This section searches 12 crystals that contain indium for a volume per atom of 26.25 Å³, with a tolerance of 0.60 Å³. The volume per atom is calculated for each candidate in turn, with PBE in VASP. The mean atomic mass of each candidate is already known and is listed below:

| candidate | mean atomic mass (u) |
|---|---|
| In2Sb3 (P-3m1) | 119.0 |
| AlInS3 (R3c) | 47.6 |
| InB5P6 (Cm) | 29.6 |
| MgIn2Sn (Cmmm) | 93.2 |
| GaInSbP (I-4m2) | 84.3 |
| Ga2In3AsN6 (P3m1) | 53.6 |
| Ga3In3AsP5 (P3m1) | 65.3 |
| InCd (CsCl type) | 113.6 |
| In2Ag (I4/mcm) | 112.5 |
| DyIn6Co6 (P6/mmm) | 92.7 |
| Li2InNi (P-43m) | 46.8 |
| Sc2GaInN4 (C2) | 41.3 |

Among crystals that contain indium, a higher mean atomic mass has mostly gone with a larger volume per atom in earlier results, and the search uses this as a guide. For the first candidate, Ga2In3AsN6, the result is 14.43 Å³. To bring the value up, a crystal with a higher mean atomic mass is chosen: In2Ag, at 112.5 u. It gives 23.41 Å³. The result is below the target. The next candidate, In2Sb3, has a higher mean atomic mass of 119.0 u and gives 30.82 Å³. By a linear estimate from the last two results, the target lies near a mean atomic mass of 115.0 u. The closest remaining candidate is InCd (113.6 u), which gives 25.91 Å³. That matches the target of 26.25 Å³, and the search stops with this crystal.